For Cr2GaCo (Heusler), we search for the pressure that gives a volume per atom of 12.38 Å³ within 0.02 Å³. The calculations use SevenNet-l3i5 in SevenNet. Only the settings 0, 1.5, 3, 4.5 and 6 GPa are open to calculation.

The search begins at 4.5 GPa, where the result is 12.08 Å³. The current result is too low. It is known that pressure lowers the volume per atom. The search accordingly steps to 1.5 GPa, where the value becomes 12.28 Å³. A linear estimate from the last two runs places the target near 0.0 GPa. We run at 0 GPa, the closest setting available, and obtain 12.38 Å³. This is close enough to the target of 12.38 Å³, which ends the search after three runs.